Among 15 films that contain germanium, one with an ionisation energy of 4.73 eV, within 0.10 eV, is sought. Candidates are calculated one at a time with PBEsol in VASP.

Known values of band gap from earlier calculations:

\begin{tabular}{lrrr}
\hline
candidate & crystal structure & film & band gap (eV) \\
\hline
GeSnO4(001) & I4\_1/a & 10.7 Å & 1.266 \\
GeSnN2(010) & Ima2 & 7.7 Å & 1.235 \\
Ge5Te4S(010) & Cm & 4.1 Å & 0.526 \\
Li2CdGe2Sn(11-20) & R3m & 4.5 Å & 0.176 \\
Li4SiGeO6(010) & Cm & 9.5 Å & 4.136 \\
Ge2Sn(11-20) & P-3m1 & 4.2 Å, H-capped & 1.578 \\
Pt2GeCO2(010) & Pc & 10.8 Å & 0.507 \\
Ge2TeS(010) & Cm & 10.0 Å & 0.539 \\
GeTe(001) & rock salt & 8.5 Å & 0.356 \\
GeSnTe2(11-20) & C2/m & 8.6 Å & 0.344 \\
HfGeO4(101) & I4\_1/a & 4.4 Å & 3.538 \\
SiGeSn(11-20) & P3m1 & 4.2 Å, H-capped & 1.813 \\
Y2HfGeO7(010) & Cm & 9.3 Å & 3.696 \\
SiGe3Sn2(100) & Imm2 & 6.3 Å, H-capped & 0.712 \\
SiGe3(10-11) & R-3m & 3.4 Å, H-capped & 2.025 \\
\hline
\end{tabular}

For films that contain germanium, earlier results link a larger band gap to a higher ionisation energy in most cases, which guides the choice of candidate.

The first candidate is Y2HfGeO7(010), with an ionisation energy of 5.78 eV.

This is above the target. A candidate with a smaller band gap should help, and SiGeSn(11-20) has one, at 1.813 eV. Its result is 4.95 eV.

Linear estimate from the last two results: a band gap of about 1.314 eV. Next is GeSnO4(001), nearest at 1.266 eV, giving 7.86 eV.

Moving to GeSnO4(001) took the result away from the target, so the band gap is only a rough guide. The search goes on. Since the value is too high, Li2CdGe2Sn(11-20) is calculated next, its band gap (0.176 eV) being smaller. The result is 3.79 eV.

A linear estimate from the last two results points to a band gap of about 0.428 eV. The nearest remaining candidate is GeTe(001), at 0.356 eV, which gives 4.45 eV.

The value is too low, so Ge2TeS(010) is tried next for its larger band gap of 0.539 eV. It gives 4.70 eV.

Being close enough to 4.73 eV, this crystal ends the search.